GaFe6Sn (P4/mmm): control of the lattice parameter c by variation of the pressure

For GaFe6Sn (P4/mmm), the pressure is sought at which a lattice parameter c of 7.172 Å is obtained, with a tolerance of 0.008 Å. All runs were carried out with PBEsol in VASP. Only the settings 0, 5, 10 and 15 GPa could be sampled in the runs.

At 10 GPa, a value of 7.114 Å is obtained. The last value was found to be too low. This points to the side of 0 GPa, because pressure usually shortens the lattice parameters, and a value of 7.229 Å was obtained with that setting.

A straight line through the last two results reaches the target at about 5.0 GPa. The nearest available setting, 5 GPa, gives 7.172 Å. This is within the tolerance of the target, 7.172 Å, and the search was ended after three runs.

The runs are summarized below in chronological order.

| pressure (GPa) | c (Å) |
|---|---|
| 10 | 7.114 |
| 0 | 7.229 |
| 5 | 7.172 |